Lattice parameter b of SrCa5 (C2/m) as a function of share of Sr replaced by Ba

We look for the share of Sr replaced by Ba at which SrCa5 (C2/m) has a lattice parameter b of 12.029 Å. A deviation of up to 0.006 Å is accepted. Each run is a MACE-MPA-0 calculation with MACE 0.3.16. Only the settings 0, 33.3, 66.7 and 100 % are available for runs.

At 33.3 %, the first calculation gives 11.985 Å. The result lies below the target. A second run at 66.7 % should show the direction. It gives 12.028 Å. This matches 12.029 Å within the tolerance. No further runs are needed.